Using SIESTA with WC, we searched for the pressure that brought the density of TiWCN (R3m) to 10.90 g/cm³, within a tolerance of 0.02 g/cm³. Only the settings 0, 3, 6 and 12 GPa were available for the calculations.

The first run, at 0 GPa, gave 10.69 g/cm³.

Because pressure raises the density and the last result was too low, the search proceeded to 3 GPa. This run gave 10.79 g/cm³.

Drawing a straight line through the last two points gave an estimate of about 6.3 GPa. The nearest available setting was 6 GPa, which gave 10.89 g/cm³.

The result was accordingly accepted as matching the target of 10.90 g/cm³, and the search was stopped.